The question for WMoO4 (P-6m2) is which strain along [1-100] under uniaxial stress gives a band gap of 0.48 eV within 0.01 eV. Runs with PBE+D3(BJ) in VASP 6.6.1 settle it. The setting can take the values -1, -0.5, 0, +0.5 and +1 %, and runs at intermediate settings are not possible.

A first run at +1 % yields 0.38 eV. Run one was made at the edge of the available settings. Its value was too low, which leaves settings on one side only. Setting 0 % comes next and gives 0.44 eV. From the last two runs, a linear estimate gives -0.67 %. At -0.5 %, the closest available setting, the result is 0.48 eV. With this, the target is met and the search is complete.

The table below lists all runs described above, in the order in which they were made.

```
strain (%)  band gap (eV)
1                    0.38
0                    0.44
-0.5                 0.48
```